At which share of Al replaced by In does the density of GaAlP2 (Pm) come to 4.32 g/cm³, within 0.06 g/cm³? We determine this with MACE-MPA-0 in MACE. Only the settings 0, 25, 50, 75 and 100 % are open to calculation.

Our first run uses 0 % and returns 3.16 g/cm³.
A first result below the target at the outermost setting leaves only one direction open. The search therefore turns to 25 % and finds 3.48 g/cm³.
A straight line through the last two runs reaches the target at about 91 %. The nearest available setting is 100 %, and it gives 4.30 g/cm³.
This is close enough to the target of 4.32 g/cm³, which ends the search after three runs.